Biaxial strain in the (001) plane needed for a given volume per atom in Ba3TiAl2O8 (Cm)

For Ba3TiAl2O8 (Cm), the biaxial strain in the (001) plane is sought at which the volume per atom comes to 14.472 Å³ (within 0.010 Å³). The runs use PBEsol in Quantum ESPRESSO 7.5. Runs are possible only at the following settings: -1, -0.5, 0, +0.5 and +1 %.

A first run at 0 % yields 14.608 Å³. -0.5 % is chosen next, because the value is too high and stretching a crystal usually gives it more volume. It gives 14.540 Å³.

A linear estimate from the last two runs gives about -1.00 %. The next run uses the nearest setting, -1 %, and gives 14.474 Å³. The target 14.472 Å³ is met within the tolerance, and the search ends.